## Setting pressure to obtain a target lattice parameter a for Co2RuSi6 (P-3m1)

Runs with PBE in Quantum ESPRESSO were made to find the pressure at which Co2RuSi6 (P-3m1) had a lattice parameter a of 3.74 Å, within 0.01 Å. The set of settings at which runs could be made was restricted to 0, 5, 10 and 20 GPa.

Starting at 20 GPa, the calculated value was 3.68 Å.

Because pressure usually shortens the lattice parameters, a result that was too low indicated which side to search next. The workflow ran 10 GPa and obtained 3.74 Å. The result lay close enough to the target of 3.74 Å, so the search stopped here.